The task is to find, among 12 crystals of space group C2/m that contain arsenic, a crystal whose Debye temperature is 275.90 K within 6.00 K. Each candidate is computed in turn with PET-OMAD-S in UPET. From earlier calculations we already have the volume per atom for every candidate:

| candidate | volume per atom (Å³) |
|---|---|
| AlGaSbAs | 20.2 |
| Sr3Zn6Sb2As4 | 23.3 |
| CaAsP2 | 20.3 |
| K4Ag2AsP | 28.1 |
| TaAs2 | 17.7 |
| NbAsP | 16.6 |
| CaAs3 | 22.2 |
| Ta5Sb2As2 | 19.1 |
| Mg3SbAs | 23.4 |
| NbAs2 | 17.8 |
| Sc6As2S | 19.7 |
| SrCaCd4As4 | 24.3 |

Since earlier results for crystals of space group C2/m that contain arsenic show that a larger volume per atom mostly comes with a lower Debye temperature, the volume per atom serves as a guide.

1. For Mg3SbAs, the first candidate, the result is 269.07 K.
2. As the value falls short of the target, the next candidate should have a smaller volume per atom. This is Sr3Zn6Sb2As4, at 23.3 Å³, which gives 253.92 K.
3. Contrary to expectation, Sr3Zn6Sb2As4 takes us further from the target, a sign that volume per atom is not all that counts. We continue searching. To bring the value up, the next candidate has a smaller volume per atom: CaAs3 (22.2 Å³). It returns 275.71 K.

This is the crystal we were looking for, so the search ends.